# Tuning the minimum direct gap of Ba2ZnN2 (I4/mmm) by biaxial strain in the (100) plane

We searched for the biaxial strain in the (100) plane that brings the minimum direct gap of Ba2ZnN2 (I4/mmm) to 0.233 eV within 0.010 eV, calculating each setting with PBEsol in VASP 6.6.1. The available runs are restricted to -3, -2, -1 and 0 %, and intermediate settings were not computed.

A first calculation at 0 % yields 0.428 eV. With the first run at an extreme setting giving too high a value, there was only one way to go, and -2 % was run next, giving 0.302 eV. A straight line through the last two runs reaches the target at about -3.1 %. The nearest available setting is -3 %, which gives 0.236 eV. That is close enough to the target, 0.233 eV, and the search stops here after three runs.